Among 13 crystals of space group P3m1 that contain sulfur, a crystal with a band gap of 3.8 eV, within 0.2 eV, is sought. Each band gap comes from an HSE06 calculation in VASP 6.6.1, done one candidate after another. Relaxation of the structures had been done with PBEsol in advance. The table lists the mean atomic mass of each candidate, which is already known.

```
candidate   mean atomic mass (u)
Cd4TeS3                     84.2
MgCd3SeS3                   67.1
MgZnSeS                     50.2
ScCuS2                      43.2
Hg4TeS3                    128.3
Zn4TeS3                     60.7
Be3Cd3Se5S                  65.9
Mg2SeS                      39.9
Cr2SeS                      53.8
ZnCdHgS3                    79.1
Zn2CdHgS4                   71.5
HgPbSeS                    129.7
ZnBe3Se2S2                  39.3
```

The choice is guided by earlier results for crystals of space group P3m1 that contain sulfur: those with a higher mean atomic mass mostly have a smaller band gap.

For the first candidate, ScCuS2, the result is 1.8 eV. Since the result is too low, ZnBe3Se2S2 is chosen for its lower mean atomic mass (39.3 u). It gives 4.1 eV. Too high. Next comes Mg2SeS, whose mean atomic mass is higher at 39.9 u, and it gives 3.9 eV. With the target of 3.8 eV met within the tolerance, this crystal is the one that was looked for.